### Finding a crystal with a target minimum direct gap among films with (001) faces that contain oxygen

Among 15 films with (001) faces that contain oxygen, which has a minimum direct gap of 5.34 eV, within 0.10 eV? To find out, we calculated the minimum direct gap of one candidate at a time with PBEsol in VASP.

The table below gives the mean nearest-neighbour distance for each candidate, as obtained in earlier calculations.

| candidate | crystal structure | film | mean nearest-neighbour distance (Å) |
|---|---|---|---|
| MgGeO3(001) | C2/c | 5.1 Å | 1.7861 |
| BeO(001) | P4_2/mnm | 5.4 Å | 1.5589 |
| MgSnO3(001) | C2/m | 18.1 Å | 1.9652 |
| SnO2(001) | rutile | 6.4 Å | 1.9899 |
| ScNbO4(001) | P2/c | 7.6 Å | 1.9147 |
| HfGeO4(001) | I4_1/a | 7.8 Å | 1.8324 |
| ZnO(001) | rock salt | 8.5 Å | 2.1228 |
| ZnSb2O6(001) | P4_2/mnm | 18.7 Å | 1.9772 |
| HfO2(001) | P4_2/mnm | 9.6 Å | 1.9648 |
| BaLa2ZrO6(001) | P2_1/c | 6.0 Å | 2.1264 |
| SiO2(001) | P4_12_12 | 8.8 Å | 1.5921 |
| LiInO2(001) | I4_1/amd | 9.3 Å | 2.1634 |
| Ta3In3Se4O8(001) | – | 8 Å, Se at the surface | 2.0780 |
| LiGaO2(001) | I4_1/amd | 10.7 Å | 1.9727 |
| MgZnO2(001) | I4_1/amd | 4.3 Å | 2.1084 |

Among films with (001) faces that contain oxygen, a larger mean nearest-neighbour distance mostly goes with a smaller minimum direct gap, according to earlier results. This guides which candidate to try next.

For the first candidate, ScNbO4(001), the calculation yields a minimum direct gap of 2.76 eV. The result falls short of the target, which points to a crystal with a smaller mean nearest-neighbour distance. For BeO(001), with 1.5589 Å, the value is 5.36 eV. With 5.36 eV, the result for BeO(001) is within the tolerance, and the search ends after two runs.